**Which of the crystals that contain silicon has the required minimum direct gap?**

Which of 16 crystals that contain silicon has a minimum direct gap of 4.91 eV, to within 0.20 eV? The minimum direct gap is calculated with RPBE in SIESTA 5.4.2, one candidate at a time. The crystal structures had been relaxed beforehand with PBEsol. For every candidate the mean atomic mass is known beforehand, as listed here.

```json
[
  {"candidate": "Si3SnO8", "structure": "P3m1", "mean atomic mass (u)": 27.6},
  {"candidate": "Hf3Si2GeN8", "structure": "Pm", "mean atomic mass (u)": 55.5},
  {"candidate": "Zr2HfSiO8", "structure": "Pmmm", "mean atomic mass (u)": 43.1},
  {"candidate": "Sc2ZnSiO6", "structure": "P-6m2", "mean atomic mass (u)": 27.9},
  {"candidate": "SiO2", "structure": "Ima2", "mean atomic mass (u)": 20.0},
  {"candidate": "SnSiO4", "structure": "P2_1", "mean atomic mass (u)": 35.1},
  {"candidate": "Si3Sn", "structure": "R3m", "mean atomic mass (u)": 50.7},
  {"candidate": "Si3GeO8", "structure": "C2", "mean atomic mass (u)": 23.7},
  {"candidate": "TiSiC2", "structure": "P3m1", "mean atomic mass (u)": 25.0},
  {"candidate": "Li4ZrTiSi2O10", "structure": "P4mm", "mean atomic mass (u)": 21.3},
  {"candidate": "ZrSiC2", "structure": "P3m1", "mean atomic mass (u)": 35.8},
  {"candidate": "HfSi4GeN8", "structure": "Pm", "mean atomic mass (u)": 34.0},
  {"candidate": "Si3SnO8", "structure": "P3", "mean atomic mass (u)": 27.6},
  {"candidate": "ZnSiN2", "structure": "R-3m", "mean atomic mass (u)": 30.4},
  {"candidate": "HfSi3O8", "structure": "P3", "mean atomic mass (u)": 32.6},
  {"candidate": "Si11Ge", "structure": "Cm", "mean atomic mass (u)": 31.8}
]
```

Previous results for crystals that contain silicon suggest that a higher mean atomic mass generally accompanies a smaller minimum direct gap. The choice of candidate is guided by this. The first candidate is Si3Sn, whose minimum direct gap comes out at 0.42 eV. Too low, so a lower mean atomic mass is wanted. We take Si3SnO8 (P3m1) (27.6 u), which yields 3.33 eV. To bring the value up, we move to SiO2, whose mean atomic mass of 20.0 u is lower. Its result is 6.85 eV. A linear estimate from the last two results points to a mean atomic mass of roughly 24.2 u. Among those not yet tried, Si3GeO8 lies nearest with 23.7 u, and we obtain 4.85 eV. So this is the crystal we were seeking, and no further candidates need be examined.